We want to find the pressure at which MoS2 (R3m) attains a lattice parameter a of 3.1421 Å, to within 0.0030 Å. This is done with a series of calculations using PBE+D3(BJ) in VASP 6.6.1. Runs can be made at 0, 2, 4 and 6 GPa, but not at values in between or beyond these.

The search opens with a run at 0 GPa, and the result is 3.1519 Å. The result up to this point is too high. It is known that pressure usually shortens the lattice parameters, so the setting has to be shifted accordingly, and with 2 GPa the calculation gives 3.1364 Å. Although the target of 3.1421 Å lies between the results for 0 GPa and 2 GPa, which are neighbours among the available settings, neither result is within the tolerance, so no setting meets the requirement. The nearest is 2 GPa, giving 3.1364 Å. Interpolating linearly between the two suggests that the target would be reached at roughly 1.3 GPa.